We want the density of BaMgC2O6 (R-3m) at 3.68 g/cm³, within 0.01 g/cm³. Calculations with PBE in VASP tell us which biaxial strain in the (10-10) plane achieves this. Runs are available at 0, +0.75, +1.5 and +2.25 % and at no other setting, so the answer must be one of these.

A first calculation at 0 % gives 3.72 g/cm³.
The value so far is too high. Since stretching a crystal usually lowers its density, we move to +0.75 %, which gives 3.68 g/cm³.
We are now within the tolerance, so no further run is needed. The search takes two runs in total.